I looked for a crystal among 13 crystals that contain beryllium whose volume per atom is 62.71 Å³, allowing 1.00 Å³ either way, using PBE in VASP 6.6.1 on one candidate at a time. Below are the candidates with their known mean atomic mass.

| candidate | mean atomic mass (u) |
|---|---|
| CsBe2 (fluorite) | 50 |
| Zn2BeSe3 (P31m) | 63 |
| BeTe2 (CdI2 type) | 88 |
| Cs2Be (antifluorite) | 92 |
| Be2S3 (C2) | 23 |
| CaBeSe (P6_3/mmc) | 43 |
| NaBe2 (cubic Laves) | 14 |
| BeB (P-6m2) | 10 |
| LiTaBe2N3 (P-6m2) | 35 |
| BeCd2S2 (P4/mmm) | 60 |
| BeCd2S3 (R-3m) | 55 |
| ZnBeTeO (P-6m2) | 54 |
| BeGa3 (Cu3Au type) | 55 |

I rely on a trend seen in earlier results for crystals that contain beryllium: those with a higher mean atomic mass mostly have a larger volume per atom. For BeTe2, the first candidate, I get 22.99 Å³. The result is too low. Next is Cs2Be, whose mean atomic mass is higher at 92 u, and it gives 62.23 Å³. This crystal meets the target within the tolerance, and I stopped after two runs.